A search of crystals of space group Pm-3m for a given maximum zone-centre phonon frequency without LO shift

Which of 12 crystals of space group Pm-3m has a maximum zone-centre phonon frequency without LO shift of 527 cm⁻¹, within 40 cm⁻¹? To find out, the maximum zone-centre phonon frequency without LO shift was calculated for one candidate after another with r2SCAN in the unnamed plane-wave code. The following table shows the mean nearest-neighbour distance of each candidate, which was obtained in earlier calculations.

```
candidate,mean nearest-neighbour distance (Å)
Ti3InC,2.2910
Ba3SrTe4,3.4924
Mg3InC,2.4178
EuB6,1.8714
YB6,1.8236
TiPd3Si8,2.5131
Na3ClO,2.4181
ZrW3N4,2.1941
Y3CuN,2.5637
TaMo3C4,2.1937
HfTa3C4,2.2500
Y3ZnN,2.5795
```

In earlier results for crystals of space group Pm-3m, the mean nearest-neighbour distance and the maximum zone-centre phonon frequency without LO shift mostly move in opposite directions, with a larger mean nearest-neighbour distance going with a lower maximum zone-centre phonon frequency without LO shift, and this guided the choice.

The first candidate is Y3CuN, and its maximum zone-centre phonon frequency without LO shift comes out as 375 cm⁻¹.

The value is below the target, so the next candidate has a smaller mean nearest-neighbour distance. This is Mg3InC (2.4178 Å), which gives 511 cm⁻¹.

As this falls within the tolerance, this crystal is the one sought, and no further crystals were examined.